The task is to find, among 9 crystals of space group Cm, a crystal whose band gap is 3.3 eV, to within 0.1 eV. Each candidate is calculated in turn with PBE in Quantum ESPRESSO 7.5.

For each candidate, the formation energy is known from earlier calculations:

| candidate | formation energy (eV/atom) |
|---|---|
| Sc2AlGaN4 | -1.1768 |
| Ga2Sb2AsN3 | 0.1344 |
| In4SbAsP2 | -0.1760 |
| Zn3AlGa2In3O12 | -1.7540 |
| Ga2In3As5 | -0.2698 |
| Al2Ga5InAs8 | -0.3479 |
| LaY2ScO6 | -3.4235 |
| LiSbSe2 | -0.6228 |
| LuY3O6 | -3.5223 |

For crystals of space group Cm, a higher formation energy has mostly gone together with a smaller band gap in earlier results. We use this to decide which candidate to try. First we calculate Ga2Sb2AsN3 and obtain 0.0 eV. Below the target: a lower formation energy is needed, and LaY2ScO6, at -3.4235 eV/atom, gives 3.3 eV. With this result the search ends: this crystal is the one that was looked for.